The question here is which share of Si replaced by Al brings the lattice parameter a of NiRuSi2 (Pmn2_1) to 3.0353 Å, within 0.0010 Å. We answer it with SevenNet-0 calculations in SevenNet 0.13.0. Only 0, 6.25, 12.5 and 25 % are available as settings for the runs.

The first run, at 0 %, gives 3.0445 Å. The opening run sat at one end of the range of settings, and its value was too high. With only one direction left to explore, we move to 12.5 %, which produces 3.0349 Å. This meets the target of 3.0353 Å within the tolerance, so no further runs are needed. In all, the search took two runs.